At what biaxial strain in the (010) plane does the volume per atom of Na2CdSnSe4 (C2/m) reach 23.83 Å³, within 0.04 Å³? To be settled by PET-OMAD-S calculations in UPET 0.3.1. We are restricted to -2.25, -1.5, -0.75 and 0 %. Any other setting cannot be run.

Run 1, at -0.75 %, gives 23.60 Å³. As the value is too low and stretching a crystal usually gives it more volume, the search moves to 0 %. This gives 23.84 Å³. Inside the tolerance, so search finished. Total: two runs.